Finding the strain along [010] under uniaxial stress at which NiPtSi2 (Pmc2_1) reaches a wanted volume per atom

This search targets a volume per atom of 13.259 Å³ (within 0.010 Å³) for NiPtSi2 (Pmc2_1), varying the strain along [010] under uniaxial stress. All runs use PET-OMAD-S in UPET 0.3.1. Runs can be performed at -3.6, -2.4, -1.2 and 0 %, but not at any intermediate setting.

A first run at 0 % gives 13.329 Å³. Given that stretching a crystal usually gives it more volume, we step from a result that is too high to −1.2 %. There we find 13.282 Å³. Going further in the same direction, to −2.4 %, yields 13.232 Å³. No available setting meets the tolerance. The neighbours −2.4 % and −1.2 % bracket the target of 13.259 Å³, and −1.2 % comes closest at 13.282 Å³. Linear interpolation puts the target near −1.8 %.

Below is a summary of every run so far, listed in the order they were done.

| strain (%) | volume per atom (Å³) |
|---|---|
| 0 | 13.329 |
| −1.2 | 13.282 |
| −2.4 | 13.232 |